Finding the pressure at which Al4C3 (R-3m) reaches a given lattice parameter a

Using PBEsol in VASP, we search for the pressure at which the lattice parameter a of Al4C3 (R-3m) lies within 0.01 Å of 3.31 Å. Only the settings 0, 2, 4 and 8 GPa are open to calculation, so the search proceeds over this list alone.

Our first run is made at 2 GPa, and it gives 3.33 Å. At this stage the value is too high. It is known that pressure usually shortens the lattice parameters, and so the setting 4 GPa should bring the value closer to the target. The run gives 3.31 Å. This falls within the tolerance, and with it the search ends after two runs in all.